# Finding a crystal with a chosen density among crystals that contain carbon

The task is to find, among 12 crystals that contain carbon, a crystal with a density of 16.397 g/cm³ give or take 0.500 g/cm³. We work through the candidates one by one, using PBEsol+D3(BJ) in the unnamed plane-wave code.

For every candidate, the mean atomic mass is known in advance and listed below.

```
candidate    structure  mean atomic mass (u)
WC           rock salt                    98
SiC        zinc blende                    20
WC             WC type                    98
TiC          rock salt                    30
Ta2C         CdI2 type                   125
ZrC          rock salt                    52
TaC          rock salt                    96
GeCN2             R-3m                    28
NbC          rock salt                    52
SiC             P6_3mc                    20
Ti2HC             R-3m                    27
HfC          rock salt                    95
```

For crystals that contain carbon, earlier results point to a simple trend: the mean atomic mass and the density tend to rise together, so a higher mean atomic mass mostly means a higher density. That trend guides our choice.

1. Our first calculation is for SiC (P6_3mc), with a result of 3.277 g/cm³.
2. We are too low, which points to a crystal with a higher mean atomic mass. With 98 u, WC (rock salt) fits, and it gives 16.145 g/cm³.

After two runs, we have our answer: WC (rock salt), with 16.145 g/cm³.